**The lattice parameter a of Ni2P (P-62m) as a function of share of P replaced by As**

At which share of P replaced by As does the lattice parameter a of Ni2P (P-62m) reach 5.9864 Å, within 0.0100 Å? Calculations with PW91 in VASP are used to answer this. Calculations are available at 0, 33.3, 66.7 and 100 % and at no other settings.

We begin at 100 %, where the calculation yields 6.1389 Å. Too high a value from the first run, made at the end of the available range, leaves only one direction open. The next run therefore uses 33.3 % and gives 5.9832 Å. That is close enough to the target of 5.9864 Å, so no further run is needed. Exactly 5.9864 Å would, by interpolation, correspond to roughly 34.7 %.